Screening crystals that contain silicon by minimum direct gap

Here the task is to find, among 10 crystals that contain silicon, a crystal with a minimum direct gap of 0.8 eV, within 0.1 eV. The minimum direct gap is calculated in VASP with LAK, candidate by candidate. All structures used here had first been relaxed with PBE. Below, each candidate is listed with its mean atomic mass, which is already known.

| candidate | structure | mean atomic mass (u) |
|---|---|---|
| SiGeO4 | P2_1 | 27.45 |
| SiO2 | P3_221 | 20.03 |
| Si2GeN4 | P2_1/m | 26.40 |
| SiGeO4 | Pnc2 | 27.45 |
| Si3N4 | P6_3/m | 20.04 |
| ZrSi4Ge5 | R3m | 56.67 |
| Si3Ge3N8 | C2 | 29.59 |
| SiO2 | C2 | 20.03 |
| HfSiO4 | I4_1/amd | 45.10 |
| HfSiO4 | P-4m2 | 45.10 |

The choice of candidates rests on earlier results for crystals that contain silicon: in these, a higher mean atomic mass usually comes with a smaller minimum direct gap. For SiGeO4 (P2_1), the first candidate, the calculated minimum direct gap is 4.7 eV. Since the value is too high, ZrSi4Ge5 is chosen next for its higher mean atomic mass of 56.67 u. It yields 0.8 eV. The value matches 0.8 eV within the tolerance, so this is the crystal sought.